The question here is which of 9 crystals of space group P6_3/mmc has a formation energy of −1.023 eV/atom, within 0.050 eV/atom. The formation energy was calculated with r2SCAN in the unnamed code, for one candidate at a time. Earlier calculations give the mean nearest-neighbour distance of every candidate. These values are collected in the table below.

| candidate | mean nearest-neighbour distance (Å) |
|---|---|
| Ti2Ga | 2.642 |
| Hf4AlN3 | 2.326 |
| Ti2Al | 2.669 |
| Ti2In | 2.770 |
| ThCoAu | 2.751 |
| NaSb | 2.984 |
| TaPbS2 | 2.593 |
| LiYTa | 2.684 |
| NaLiS2 | 2.471 |

Among crystals of space group P6_3/mmc, a larger mean nearest-neighbour distance mostly goes with a higher formation energy, according to earlier results. This guides which candidate to try next. A first calculation for Ti2In gives −0.191 eV/atom. This is too high, so the next candidate should have a smaller mean nearest-neighbour distance. We chose NaLiS2, with a mean nearest-neighbour distance of 2.471 Å, which gives −0.997 eV/atom. With this result, the crystal is identified after two runs.